To establish the share of Se replaced by Te at which the volume per atom of WMoSe3S (Pmn2_1) equaled 21.526 Å³ to within 0.200 Å³, a series of PET-OMAD-S+D3(BJ) calculations was run in UPET. Only the settings 0, 33.3, 66.7, 83.3 and 100 % were available for the calculations.

At 83.3 %, the initial run resulted in 20.886 Å³.

The result fell short of the target. Since one run could not indicate the direction, a further run followed at 33.3 %, which gave 19.377 Å³.

Reversing the direction of the last step, a run at 100 % gave 21.507 Å³.

This value fell within the tolerance, so the search was concluded after three runs.